Calculations with PBEsol in GPAW determine the formation energy of 13 crystals that contain aluminium, one at a time, until one comes to -0.3966 eV/atom, within 0.0400 eV/atom. The table lists the mean nearest-neighbour distance of each candidate from earlier calculations.

```
candidate           mean nearest-neighbour distance (Å)
AlCo (P4/nmm)                                      2.40
AlCoNiRu (I-4m2)                                   2.56
AlRuBi2O6 (C2/m)                                   1.98
TiAlW (P-6m2)                                      2.62
Al2Ga2BiSb3 (Pmm2)                                 2.67
Li2AlGaTe4 (I-4)                                   2.65
Al2Pt4P3I3 (P3m1)                                  2.47
AlGa2Sb3 (Cc)                                      2.65
Al2CuRu (Cmme)                                     2.54
LiAlS2 (P3m1)                                      2.23
Al8As5P3 (Pm)                                      2.41
Al5SbAsP3 (Pm)                                     2.41
Al2Ge (I4/mcm)                                     2.72
```

For crystals that contain aluminium, earlier results link the mean nearest-neighbour distance to the formation energy: where the mean nearest-neighbour distance is larger, the formation energy is mostly higher. The choice of candidates follows this.

AlRuBi2O6 comes first and gives a formation energy of -1.4470 eV/atom. Since the value is below the target, Al8As5P3 is chosen for its larger mean nearest-neighbour distance of 2.41 Å. Its result is -0.4798 eV/atom. A linear estimate from the last two results gives a mean nearest-neighbour distance of about 2.45 Å. Of the remaining candidates, Al2Pt4P3I3 (2.47 Å) is closest. It yields -0.3567 eV/atom. This is the crystal that was looked for, and the search ends.